Searching over the biaxial strain in the (001) plane for a chosen strain normal to the plane of AlGaIn2N4 (Pc)

Using PET-OMat-S+D3(BJ) in UPET, I searched for the biaxial strain in the (001) plane at which AlGaIn2N4 (Pc) has a strain normal to the plane of 0.4 %, within 0.1 %. Keep in mind that calculations could only be done for -1.6, -0.8, +0.8 and +1.6 %.

Starting at +1.6 %, the result is −0.8 %. The value so far is too low. Since a crystal that is stretched in a plane usually gets thinner across it, the next setting to try is +0.8 %, which gave −0.4 %. The last two results, joined by a straight line, hit the target at roughly −0.80 %. So next is −0.8 %, giving 0.4 %. With that, the target is met within tolerance and no further runs are needed.

If you want to check the numbers, every run is in the table below, in the order of the steps above.

| strain (%) | normal strain (%) |
|---|---|
| 1.6 | −0.8 |
| 0.8 | −0.4 |
| −0.8 | 0.4 |